Task: find the strain along [110] under uniaxial stress at which the uniaxial stress of NaCl (rock salt) reaches 0.53 GPa, within 0.06 GPa. Each trial is a PET-OMat-S calculation in UPET. Keep in mind that calculations are possible at -1.6, -0.8, +0.8 and +1.6 % only.

Starting at +0.8 %, the result is 0.28 GPa. So far the result is too low, and it is known that more stretching needs more tensile stress. The search therefore continues with +1.6 % and obtains 0.53 GPa. Since this is within the tolerance, no further runs are needed. In total the search took two runs.